Among 8 crystals of space group P-4m2, we look for one with a band gap of 1.392 eV within 0.070 eV, calculating the band gap with PBEsol in FLEUR MaX-R8.1 for one candidate at a time. For the structures, we rely on a prior relaxation with r2SCAN. For all candidates, the mean atomic mass is known in advance, as the following table shows.

\begin{tabular}{lr}
\hline
candidate & mean atomic mass (u) \\
\hline
Sr2CdSe2F2 & 69 \\
Mg2SeS & 40 \\
In2SbAs & 107 \\
TlCuTe2 & 131 \\
LuNbO4 & 55 \\
BeCdSe2 & 70 \\
TlCuS2 & 83 \\
Ge3Pb & 106 \\
\hline
\end{tabular}

The choice follows a trend from earlier results for crystals of space group P-4m2: where the mean atomic mass is higher, the band gap is mostly smaller.

The search starts at TlCuTe2, whose band gap is 0.000 eV. This is too low, so we turn to a crystal with a lower mean atomic mass: TlCuS2, with 83 u, which gives 0.000 eV. The value falls short of the target, so we move to Mg2SeS, whose mean atomic mass of 40 u is lower. It gives 2.712 eV. Drawing a straight line through the two latest results, we expect the target at a mean atomic mass of about 61 u. We take LuNbO4, at 55 u the closest left, and obtain 1.404 eV. The result matches the target within the tolerance, which identifies this crystal as the one sought.